One at a time, candidates from 9 crystals that contain lanthanum are calculated with PET-OMat-S in UPET until one shows a mean nearest-neighbour distance of 1.892 Å, within 0.040 Å. The following table gives the known mean atomic mass of every candidate.

| candidate | structure | mean atomic mass (u) |
|---|---|---|
| La2CuAg | P4/mmm | 112 |
| La5LuO9 | P3m1 | 68 |
| LaTi2TaO8 | I-4m2 | 45 |
| La12AlGaAs2 | I4/mmm | 120 |
| Ba2LaIrO6 | R-3 | 70 |
| SrLaNi2S6 | Fm-3m | 54 |
| La2MnFeSi2 | P-4m2 | 74 |
| LaHfCoAu | Amm2 | 143 |
| La2MnSnO6 | C2/m | 55 |

Since earlier results for crystals that contain lanthanum mostly pair a higher mean atomic mass with a larger mean nearest-neighbour distance, the candidates are chosen accordingly.

First, La12AlGaAs2 is calculated. Its mean nearest-neighbour distance comes out as 3.444 Å. The result is too high. The next candidate therefore has a lower mean atomic mass: LaTi2TaO8, at 45 u, which gives 1.898 Å. This crystal is therefore the one sought, and the search ends.